Pressure as a control on the band gap of KHf2BiO6 (Pmm2)

Which pressure gives KHf2BiO6 (Pmm2) a band gap of 4.05 eV, within 0.01 eV? We answer this with r2SCAN calculations in VASP. All structures here are relaxed beforehand with PBEsol. The answer has to come from a fixed set of settings, because runs are possible only at 0, 2.5, 5, 7.5 and 10 GPa.

We begin at 2.5 GPa, which gives 3.95 eV.

We fall short of the target, but one point does not tell us which way to move. A second run at 5 GPa gives 4.05 eV.

We are now within the tolerance, so no further run is needed. The search takes two runs in total.